Using r2SCAN in the unnamed code, candidates from 12 point defects in crystals that contain lanthanum are calculated in turn to find a gap between filled and empty levels of 2.3 eV, within 0.2 eV. From earlier calculations, distance to the site's neighbours for each candidate is as follows.

| candidate | crystal structure | defect | mean distance to neighbours (Å) |
|---|---|---|---|
| LaY3O6 | P3m1 | Lu-doped, cell of 40 atoms | 2.18 |
| BaLa2PdO5 | P4/mbm | Fe-doped, cell of 36 atoms | 1.96 |
| LaTaO4 | Cmc2_1 | 12.5% Se | 2.72 |
| La2O3 | P-3m1 | Br-doped, cell of 45 atoms | 2.85 |
| La4Zr3HfO14 | R-3m | F-doped, cell of 44 atoms | 2.25 |
| LaYNb2O8 | C2 | 25% Zr | 2.02 |
| LaAlO3 | R-3c | 25% P | 2.14 |
| La2Zn2SbAsO2 | P4mm | Cd-doped, cell of 32 atoms | 2.86 |
| CaLa2S4 | I-42d | I-doped, cell of 28 atoms | 3.28 |
| La3SbO3 | C2/m | Si-doped, cell of 28 atoms | 3.79 |
| LaGaO3 | R-3c | Al-doped, cell of 40 atoms | 1.92 |
| La3FeO6 | R3 | 16.7% N | 1.78 |

Guide for the choice: in earlier results for point defects in crystals that contain lanthanum, distance to the site's neighbours and gap between filled and empty levels mostly move in opposite directions, a larger distance to the site's neighbours with a smaller gap between filled and empty levels.

Lu-doped LaY3O6 is calculated first and gives 4.5 eV.

The value lies above the target. A larger distance to the site's neighbours is called for, and Cd-doped La2Zn2SbAsO2, at 2.86 Å, gives 0.5 eV.

The last two results give a linear estimate of about 2.55 Å for the distance to the site's neighbours. Among the remaining crystals LaTaO4 with 12.5% Se is closest, at 2.72 Å. It gives 2.3 eV.

The search ends here, with this crystal as the answer.